# A survey of crystals that contain tantalum in pursuit of a target density of states near the Fermi level

Among 12 crystals that contain tantalum, the search is for a crystal with a density of states near the Fermi level of 1.15 states/eV per atom, allowing 0.02 states/eV per atom. Each candidate's density of states near the Fermi level is computed in turn with LDA in Elk. Before these calculations, the structures were relaxed with a different method, r2SCAN. For each candidate, the mean atomic mass is available in advance, as shown here.

```
candidate           mean atomic mass (u)
Ta2Cu3 (I4/mmm)                    110.5
Ta3Mo5 (Pmmm)                      127.8
TaC (rock salt)                     96.5
Ta4WN5 (P-6m2)                      97.8
TiTaSi2 (P4/mmm)                    71.2
TiTaC2 (C2/m)                       63.2
TaP (P-62m)                        106.0
TaAlCoCu (Pmm2)                     82.6
NaTaAs2 (R-3m)                      88.4
TaMo (Cmmm)                        138.4
Zr2TaN3 (I4/mmm)                    67.6
Ta3Cu (Cu3Au type)                 151.6
```

In crystals that contain tantalum, as earlier calculations show, a higher mean atomic mass mostly coincides with a higher density of states near the Fermi level. The search takes this tendency as its guide.

The search starts with TiTaSi2, which gives 0.61 states/eV per atom. Since the value is too low, the next candidate should have a higher mean atomic mass. Ta3Mo5, with 127.8 u, gives 0.55 states/eV per atom. The outcome for Ta3Mo5 runs against the rule of thumb and takes the value away from the target. Other factors besides the mean atomic mass must play a part, and the search continues. Since the value is too low, the next candidate should have a higher mean atomic mass. Ta3Cu, with 151.6 u, gives 1.15 states/eV per atom. With this value close to 1.15 states/eV per atom, the search has found its crystal after three runs.